### Identifying a crystal with a given density among crystals that contain sulfur

To determine which of 13 crystals that contain sulfur has a density of 4.556 g/cm³ (tolerance 0.200 g/cm³), successive PET-MAD-S 1.6 calculations were performed in UPET 0.3.1, one candidate at a time.

Below, the candidates are listed together with their previously known mean atomic mass.

```json
[
  {"candidate": "Al2S3", "structure": "R-3c", "mean atomic mass (u)": 30.0},
  {"candidate": "Re3MoTe4S4", "structure": "R3m", "mean atomic mass (u)": 107.8},
  {"candidate": "MgS", "structure": "zinc blende", "mean atomic mass (u)": 28.2},
  {"candidate": "HfS2", "structure": "P4_2/nmc", "mean atomic mass (u)": 80.9},
  {"candidate": "Bi2SO2", "structure": "Pnnm", "mean atomic mass (u)": 96.4},
  {"candidate": "NaLaS2", "structure": "I4_1/amd", "mean atomic mass (u)": 56.5},
  {"candidate": "Pb2SeS3", "structure": "Fmm2", "mean atomic mass (u)": 98.3},
  {"candidate": "Hf2H4SeS", "structure": "P4/mmm", "mean atomic mass (u)": 59.0},
  {"candidate": "CuAgHgGeS4", "structure": "I-4", "mean atomic mass (u)": 71.6},
  {"candidate": "Y2GaInS6", "structure": "P-6m2", "mean atomic mass (u)": 55.5},
  {"candidate": "Cu3AsS4", "structure": "Pmn2_1", "mean atomic mass (u)": 49.2},
  {"candidate": "Zn5Se2S3", "structure": "R3m", "mean atomic mass (u)": 58.1},
  {"candidate": "Ca2SeS", "structure": "R-3m", "mean atomic mass (u)": 47.8}
]
```

The selection relied on a trend seen in earlier results for crystals that contain sulfur, in which a higher mean atomic mass usually accompanies a higher density.

Bi2SO2 was calculated first, with a density of 8.934 g/cm³. To lower the value, a candidate with a lower mean atomic mass was selected. Ca2SeS, with 47.8 u, gave 3.215 g/cm³. A linear estimate based on the two latest results puts the target near a mean atomic mass of 59.2 u. The nearest remaining candidate is Hf2H4SeS, with 59.0 u, which yielded 5.096 g/cm³. Fitting a straight line to the last two results suggests a mean atomic mass of roughly 55.8 u. Y2GaInS6, at 55.5 u, is the closest of the candidates left and gave 3.890 g/cm³. To raise the value, a candidate with a higher mean atomic mass was selected. Zn5Se2S3, with 58.1 u, gave 4.634 g/cm³. As the value lies within the tolerance, this is the crystal sought, found after five runs.